Search over thickness of a film with (001) faces for a target mean nearest-neighbour distance of Na2Be2O3 (P2_1/c)

The task was to determine at which thickness of a film with (001) faces Na2Be2O3 (P2_1/c) has a mean nearest-neighbour distance of 1.7790 Å to within 0.0008 Å. I answered it with PBEsol runs in the unnamed code. I can only run calculations at the following settings: 4.9, 7.4, 9.8 and 12.3 Å.

The first run, at 4.9 Å, gave 1.7673 Å.

I started at the end of the available range and got a value that was too low. That leaves only the settings on one side, and I continued with 9.8 Å, which gave 1.7793 Å. The result lies within the tolerance of the target, so no further runs are needed.